**Target bulk modulus among crystals of three elements**

The question here is which of the 11 crystals of three elements comes to a bulk modulus of 52 GPa, to within 5 GPa. Calculations are done one candidate at a time, with SevenNet-l3i5 in SevenNet 0.13.0. Values of volume per atom from earlier calculations are listed for every candidate below.

```json
[
  {"candidate": "W2Si3Ge", "structure": "Amm2", "volume per atom (Å³)": 14.130},
  {"candidate": "CoPd2Rh", "structure": "C2/m", "volume per atom (Å³)": 14.304},
  {"candidate": "Ge3Sn3N8", "structure": "P-6", "volume per atom (Å³)": 14.870},
  {"candidate": "Bi2TeC", "structure": "Cm", "volume per atom (Å³)": 24.959},
  {"candidate": "ZrVB2", "structure": "P4/mmm", "volume per atom (Å³)": 12.657},
  {"candidate": "Zr5AgSn3", "structure": "P6_3/mcm", "volume per atom (Å³)": 22.054},
  {"candidate": "TiMoP2", "structure": "Imm2", "volume per atom (Å³)": 14.864},
  {"candidate": "HfMoN2", "structure": "C2/m", "volume per atom (Å³)": 11.159},
  {"candidate": "CdGeN2", "structure": "P3m1", "volume per atom (Å³)": 13.995},
  {"candidate": "SiCO4", "structure": "I4_1md", "volume per atom (Å³)": 9.768},
  {"candidate": "Hf4VC5", "structure": "R-3m", "volume per atom (Å³)": 11.843}
]
```

Earlier work on crystals of three elements suggests that their volumes per atom and bulk moduli mostly move in opposite directions, a larger volume per atom going with a lower bulk modulus. That guided the selection here. The first candidate is Hf4VC5, with a bulk modulus of 247 GPa. With the result too high, the next choice is Bi2TeC, which has a larger volume per atom (24.959 Å³). The calculation gives 49 GPa. The result lies within the tolerance, which makes this the crystal being looked for.